For HfZn2SnO6 (R3), we looked for the biaxial strain in the (11-20) plane at which the minimum direct gap was 2.788 eV, give or take 0.010 eV. We ran LDA in SIESTA 5.4.2 at one setting after another. All structures had been relaxed with PBEsol before we ran the calculations described here. We could only run calculations at -2.4, -1.2, 0, +1.2 and +2.4 %, so we limited the search to these settings.

We began with a run at 0 %, which gave 2.762 eV. Too low. One run did not tell us the direction, so we made a second one at -2.4 % and got 2.839 eV. The last two runs defined a straight line, which met the target at about -0.8 %. We chose -1.2 % as the nearest setting, and it gave 2.812 eV. Neither -1.2 % nor 0 % gave a result within the tolerance, although the target of 2.788 eV fell between them, and no setting lay between these two. The best we could do was -1.2 %, at 2.812 eV. Drawing a straight line between the two results, we estimated that the target would be reached at about -0.6 %.